### Matching a required maximum atomic spin moment within crystals of space group Cm

Which of 8 crystals of space group Cm has a maximum atomic spin moment of 1.8 μB, to within 0.1 μB? Each candidate is calculated in turn with r2SCAN in VASP 6.6.1. The geometries come from an earlier relaxation with PBEsol. The density of states near the Fermi level of each candidate, known from earlier calculations, is listed below.

```
candidate  DOS within 0.2 eV of the Fermi level (states/eV per atom)
CoNiPt2                                                         0.90
NbVSe5                                                          0.29
AlCo                                                            0.59
CoNi2Cu3                                                        0.64
FePt3B4                                                         0.31
CoNi2Ag3                                                        0.73
Fe3CoNi3                                                        0.83
CoCu5Pt                                                         0.41
```

Earlier results for crystals of space group Cm show that those with a higher density of states near the Fermi level mostly have a larger maximum atomic spin moment, which guides the choice of candidate.

Starting with NbVSe5, the result is 1.2 μB. The result falls short of the target, so a crystal with a higher density of states near the Fermi level is needed. CoNi2Cu3, with 0.64 states/eV per atom, gives 1.9 μB. This is the crystal being sought, so the search ends here.